**Picking out one of the crystals of space group C2/m by its volume per atom**

The task here is to pick out, from 15 crystals of space group C2/m, one with a volume per atom of 9.7 Å³ to within 0.3 Å³. The volume per atom is calculated one crystal after another, using SevenNet-l3i5 in SevenNet. Here is the known mean atomic mass for every candidate:

| candidate | mean atomic mass (u) |
|---|---|
| RbTaO3 | 62.9 |
| HfTi4N5 | 44.0 |
| Cr2Mo2C3 | 47.4 |
| TaSbO5 | 54.7 |
| Ni3Se4 | 70.3 |
| CoAu2Rh | 138.9 |
| HfCdO3 | 67.8 |
| Mg4Cd3O7 | 39.0 |
| AlGa6N7 | 38.8 |
| Mg5ZnO6 | 23.6 |
| KCu7O4 | 45.7 |
| W2As3 | 118.5 |
| Y4PClO4 | 48.6 |
| CdSiO3 | 37.7 |
| TaReSi2Pb2 | 139.6 |

Earlier results for crystals of space group C2/m show that those with a higher mean atomic mass mostly have a larger volume per atom as well. That guides which candidate to try.

HfCdO3 goes first and comes out at 14.2 Å³.

Too high. Going to a lower mean atomic mass, I picked Mg5ZnO6 (23.6 u), which gives 9.7 Å³.

That matches the target of 9.7 Å³, and the search is done after two runs.